The aim here is to find the biaxial strain in the (111) plane at which GaAl3As4 (P-43m) has a minimum direct gap of 0.860 eV, within 0.030 eV. The minimum direct gap was calculated with r2SCAN in VASP 6.6.1. All structures were taken from an earlier relaxation with PBE. Only the settings 0, +1.5, +3 and +4.5 % are accessible in these calculations.

We started at 0 %, which gives 1.549 eV. Because the first run was made at an extreme setting and its value came out too high, the search can move in one direction only. With +1.5 %, the result is 1.328 eV.

The linear estimate based on the last two runs is about +4.7 %. At +4.5 %, the nearest setting available, the result is 0.879 eV. This value is close enough to the target of 0.860 eV, and no further runs are needed.